### The density of AlBN2 (Amm2) as a function of pressure

We determine the pressure at which the density of AlBN2 (Amm2) reaches 2.67 g/cm³, within 0.01 g/cm³, using PBE+D3(BJ) calculations in VASP 6.6.1. Calculations are available only at 0, 2, 4 and 6 GPa.

Starting at 0 GPa, we obtain 2.55 g/cm³.

It is known that pressure raises the density. As the result was too low, the search moved to 4 GPa and obtained 2.76 g/cm³.

Drawing a straight line through the last two results gives about 2.3 GPa for the target. At 2 GPa, the nearest setting available, the result is 2.67 g/cm³.

The result meets the target of 2.67 g/cm³ within the tolerance, ending the search after three runs.

The table below lists every run described above, in chronological order.

```
pressure (GPa)  density (g/cm³)
0                          2.55
4                          2.76
2                          2.67
```